For Ti3TaSi4 (Pmmm), we look for the share of Si replaced by As that gives a lattice parameter c of 7.5734 Å within 0.0060 Å. The lattice parameter c is calculated with PBE, using GPAW. Only the following settings can be used in a run: 0, 6.25, 12.5 and 25 %.

The first run, at 25 %, gives 7.4430 Å.
The result of the first run, made at the edge of the range of settings, was below the target. This leaves settings on one side only. Of these, 12.5 % is run next, with the result 7.4839 Å.
That was a step in the right direction, though not far enough. At 6.25 %, further on, the result is 7.5107 Å.
The result moved toward the target but did not reach it. So we go further, to 0 %, and get 7.5719 Å.
The result meets the target of 7.5734 Å within the tolerance. The search stops here.

For reference, the runs described so far are given below in the order of calculation.

```
share replaced (%)	c (Å)
25	7.4430
12.5	7.4839
6.25	7.5107
0	7.5719
```